For CoNi3Si3Ge (Pm), I searched for the biaxial strain in the (001) plane that sets its mean nearest-neighbour distance to 2.2394 Å, within 0.0020 Å, using LDA in VASP 6.6.1. The settings available to me were limited to -2.4, -1.2, 0, +1.2 and +2.4 %.

The first calculation, at 0 %, comes out at 2.2548 Å. So far the value was too high. It is well established that stretching a crystal usually moves its atoms apart, so the next setting to try was -2.4 %, and it gave 2.2394 Å. That is close enough to the target of 2.2394 Å, so the search ends after two runs.